**LiH (rock salt): adjusting the pressure to reach a set elastic constant C12**

Using VASP 6.6.1 and PBEsol, we search for the pressure at which LiH (rock salt) reaches an elastic constant C12 of 28.06 GPa within 0.90 GPa. Calculations are available only at the following settings: 0, 5, 10 and 20 GPa.

At 0 GPa, the first result is 10.31 GPa. Since the opening run sat at an end of the available settings and fell short of the target, the search can move in one direction only. The next candidate is 5 GPa, which yields 15.06 GPa.

Fitting a straight line to the last two results puts the target at roughly 18.7 GPa. Running at 20 GPa, the nearest setting, gives 28.12 GPa. Here the result meets the target within the tolerance, and the search is complete after three runs.